## LiGaO2 (P4/mmm): the share of Ga replaced by Al that gives a chosen mean nearest-neighbour distance

The mean nearest-neighbour distance of LiGaO2 (P4/mmm) is to be brought to 1.950 Å, within 0.004 Å, by choosing the share of Ga replaced by Al. The calculations use GPAW with PBE+D3. Calculations can be done at 0, 33.3, 66.7 and 100 % and at no other setting.

The search begins at 66.7 %, with a result of 1.884 Å. The result falls short of the target, and a single run gives no direction. A second run at 100 % yields 1.868 Å. The wrong direction was taken in the last step, so 33.3 %, on the other side, is tried next. It yields 1.911 Å. Moving in the same direction, since the last step did not go far enough, the next run at 0 % yields 1.949 Å. This agrees with 1.950 Å to within the tolerance, and the search is complete.